### Finding a crystal of the desired electron affinity among films that contain oxygen

Calculations with LDA in VASP were made one candidate at a time to find which of 15 films that contain oxygen had an electron affinity of 3.881 eV, with a tolerance of 0.100 eV. Previous calculations supplied the band gap of all candidates, which are set out in the following table.

```
candidate         crystal structure                     film  band gap (eV)
AlGaO3(001)                    C2/m                   16.5 Å           1.64
GaInO3(10-10)              P6_3/mmc                    5.7 Å           1.44
YBiTeO2(100)                   I4mm                    7.8 Å           1.22
Na2SO4(010)                    Fddd                    7.1 Å           4.42
InGaZnO4(11-20)                 R3m                    8.2 Å           1.45
TiO2(001)                    rutile                   14.6 Å           2.18
InCuO2(11-20)              P6_3/mmc                    6.6 Å           0.40
SrCd2Sn3O9(0001)                  –  15 Å, Sr at the surface           1.71
MgZn3O4(11-20)                 P3m1                    4.8 Å           1.86
CdSnO3(0001)                      –  15 Å, Cd at the surface           1.54
SiO2(110)                  P4_12_12                   10.5 Å           2.70
SiGeN2O(100)                   P2_1                   14.3 Å           3.13
LiNbO3(11-20)                   R3c                    7.6 Å           2.65
YClO(101)                    P4/nmm                    6.6 Å           4.30
GaAgO2(11-20)                  P3m1                    4.6 Å           1.07
```

For films that contain oxygen, earlier work had found that the electron affinity tended to be smaller when the band gap was larger. This served as a guide in choosing candidates. The first crystal calculated was GaInO3(10-10). Its electron affinity came out at 5.198 eV. The result exceeded the target, and a candidate with a larger band gap was chosen, LiNbO3(11-20) at 2.65 eV. This gave 4.777 eV. Since the result was too high, the search moved to SiGeN2O(100), a crystal with a larger band gap of 3.13 eV. Its value was 3.904 eV. This crystal was therefore the one sought, and the search ended after three runs.